### ZrPbSeO2 (P4/mmm): adjusting pressure to obtain a required volume per atom

The volume per atom of ZrPbSeO2 (P4/mmm) is to be brought to 17.5 Å³, within 0.1 Å³, by adjusting the pressure. All runs use PET-OMat-S in UPET 0.3.1. Calculations are available only at the following settings: 0, 3, 6 and 12 GPa.

Starting at 0 GPa, the value obtained is 19.3 Å³. At this stage the result is too high. It is known that pressure lowers the volume per atom. The search therefore moves to 6 GPa, where the value is 18.2 Å³. The straight line through the previous two results meets the target at about 9.8 GPa. Taking the nearest available setting, 12 GPa, the value obtained is 17.4 Å³. This meets the target within the tolerance. The search concludes after three runs.